Which share of In replaced by Ga gives Al2In3As4P (Cm) a band gap of 2.4 eV, within 0.1 eV? Calculations with PBE0@PBE in GPAW settle this. We take the structures from an earlier relaxation with PBE. Only 0, 33.3, 66.7 and 100 % are available as settings for the runs.

The first run, at 33.3 %, gives 1.9 eV.

The value is too low. With only one run we cannot tell the direction, so a second run at 100 % follows and gives 2.4 eV.

This meets the target of 2.4 eV within the tolerance, which ends the search after two runs.